# Finding the biaxial strain in the (0001) plane for a target density in MgZnO2 (P3m1)

At which biaxial strain in the (0001) plane does the density of MgZnO2 (P3m1) reach 4.32 g/cm³, within 0.01 g/cm³? We answer this with rigid-ion Morse calculations in LAMMPS. The calculations can be run at -1.5, 0, +1.5 and +3 % and at no other settings.

The first run, at +1.5 %, gives 4.18 g/cm³. The current result is too low, and stretching a crystal usually lowers its density. The search therefore moves to 0 % and obtains 4.25 g/cm³.

A straight line through the last two runs reaches the target at about -1.5 %. The nearest available setting is -1.5 %, which gives 4.33 g/cm³. This meets the target of 4.32 g/cm³ within tolerance, and the search ends after three runs in total.